To find the strain along [1-100] under uniaxial stress that brings the volume per atom of Mg3H4O5 (P-3m1) to 8.240 Å³ (tolerance 0.010 Å³), we ran a series of rev-vdW-DF2 calculations in VASP 6.6.1. Only the settings -2, -1, 0, +1 and +2 % are accessible in the present set of runs.

We started at 0 %, which gives 8.341 Å³.

At this stage the result was too high. It is known that stretching a crystal usually gives it more volume, so −2 % was chosen next, giving 8.241 Å³. The result agrees with the target of 8.240 Å³ within the tolerance, so the search stopped here.